Lattice parameter a of Cu2AgAuSn2 (I4mm) as a function of pressure

For Cu2AgAuSn2 (I4mm), we searched for the pressure at which the lattice parameter a equals 4.1211 Å to within 0.0060 Å, using PET-OMat-S as implemented in UPET 0.3.1. The setting can take only the values 0, 1.5, 3 and 4.5 GPa, and no other values were available for the calculations.

The first run, at 0 GPa, gives 4.1698 Å. Our value is too high. We know that pressure usually shortens the lattice parameters, so the next setting to try is 1.5 GPa, and it yields 4.1383 Å. A straight line through the last two runs reaches the target at about 2.3 GPa. The nearest available setting is 3 GPa, which gives 4.1100 Å. No available setting meets the tolerance. The results for 1.5 GPa and 3 GPa, which are neighbours, bracket the target of 4.1211 Å, and of the two, 3 GPa comes closest with 4.1100 Å. Linear interpolation puts the target at about 2.4 GPa.